Finding the biaxial strain in the (010) plane that gives Si2Ge7Sn3 (Cm) the wanted strain normal to the plane

We want the biaxial strain in the (010) plane at which Si2Ge7Sn3 (Cm) has a strain normal to the plane of −2.2 %, within 0.2 %. The calculations for this are done with GFN1-xTB in tblite. Only the settings -2, -1, +1 and +2 % can be used for the runs, so we have to pick from this list.

We start at −2 % and get 2.2 %. Our result is too high, so we need to move the setting. We know that a crystal that is stretched in a plane usually gets thinner across it. That points us to +1 %, which gives −1.0 %.

Following a straight line through the last two runs, the target should be at about +2.1 %. So we try +2 %, the nearest available setting, and get −2.1 %. We have hit the target of −2.2 % closely enough, so no more runs are needed. In total the search took three runs.